### Tuning the lattice parameter a of ZrSi2GeO8 (C2/m) by pressure

The target is a lattice parameter a of 8.84 Å for ZrSi2GeO8 (C2/m), within 0.01 Å. We calculate with PET-OMat-S in UPET 0.3.1 to locate the pressure that gives it. Runs are available at 0, 2, 4, 6 and 8 GPa and at no other setting.

At 4 GPa, the first calculation yields 8.80 Å. The value so far is too low. Since pressure usually shortens the lattice parameters, the search moves to 2 GPa, which gives 8.83 Å. That meets the target of 8.84 Å within the tolerance, and the search stops after two runs.